Calculations with r2SCAN in VASP 6.6.1 are used to locate the pressure at which SrTi2PbO6 (P4/mmm) has a volume per atom of 11.740 Å³, within 0.030 Å³. Calculations are available only at 0, 3, 6, 9 and 12 GPa.

Beginning at 0 GPa, the calculation returns 12.108 Å³. So far the value is too high. It is known that pressure lowers the volume per atom. The next run accordingly used 3 GPa and obtained 11.924 Å³.

A linear estimate from the last two runs places the target near 6.0 GPa. The closest setting that can be used is 6 GPa, and it yields 11.755 Å³. With this result inside the tolerance, the search is complete.